In this example we had 17 crystals that contain tungsten and wanted to find one with a mean nearest-neighbour distance of 2.731 Å, within 0.030 Å. We calculated the mean nearest-neighbour distance with LAK in VASP 6.6.1, one candidate at a time. The table below lists the mean atomic mass of each candidate, which was already known before the search.

| candidate | structure | mean atomic mass (u) |
|---|---|---|
| W2Mo2Si7Ge | P4mm | 69.1 |
| Re3W | P4/mmm | 185.6 |
| NbWCN | P3m1 | 75.7 |
| Ti4WC5 | R-3m | 43.5 |
| Hf3WO8 | C222 | 70.6 |
| TaW2Mo | F-43m | 161.1 |
| WO3 | P6/mmm | 58.0 |
| WO3 | ReO3 type | 58.0 |
| WMo6 | Fmmm | 108.5 |
| W2SiGeO8 | C2/m | 49.7 |
| W4Mo3 | Fmmm | 146.2 |
| BaWO3 | cubic perovskite | 73.8 |
| NiW2 | fluorite | 142.1 |
| HfW2C3 | P-3m1 | 97.0 |
| TaWC | P3m1 | 125.6 |
| WSiGe | Cmcm | 94.9 |
| TaW6Mo | R-3m | 172.5 |

From earlier results we knew that, for crystals that contain tungsten, the mean nearest-neighbour distance mostly rose with the mean atomic mass. So when we needed a larger mean nearest-neighbour distance, we looked at candidates with a higher mean atomic mass.

1. We began with W2Mo2Si7Ge and obtained a mean nearest-neighbour distance of 2.598 Å.
2. Since the value was too low, the next candidate needed a higher mean atomic mass. We took WSiGe (94.9 u), which gave 2.630 Å.
3. From a linear estimate through the last two points, the target lay near a mean atomic mass of 176.3 u. The nearest candidate left was TaW6Mo, with 172.5 u. Its result was 2.746 Å.

This was the crystal we had been looking for, so the search stopped here.